Candidate by candidate, PET-OMat-S calculations in UPET 0.3.1 test 10 crystals that contain carbon for a bulk modulus within 9 GPa of 66 GPa. Each candidate's formation energy comes from earlier calculations and appears in the table below.

\begin{tabular}{lrr}
\hline
candidate & structure & formation energy (eV/atom) \\
\hline
Si7GeC8 & P3m1 & -0.17 \\
Al8Sn3C3 & C2/m & 0.22 \\
Hf2TiCN2 & P3m1 & -1.54 \\
VAlC2 & R-3m & -0.02 \\
TaNbWC3 & I4mm & -0.30 \\
Si3SnC4 & Amm2 & 0.10 \\
Si3Sn4C & Pmm2 & 0.42 \\
Ti2TaCrC2 & P6\_3/mmc & -0.48 \\
TaNbVC3 & P3m1 & -0.52 \\
Si3Ge2C3 & Fmm2 & 0.28 \\
\hline
\end{tabular}

Among crystals that contain carbon, a higher formation energy mostly goes with a lower bulk modulus, according to earlier results. The search uses this to pick its next candidate.

For Si3SnC4, the first candidate, the calculation returns 178 GPa.

Since the value lies above the target, we choose Si3Sn4C for its higher formation energy, 0.42 eV/atom. Its result is 62 GPa.

This is the crystal the search is after, found after two runs.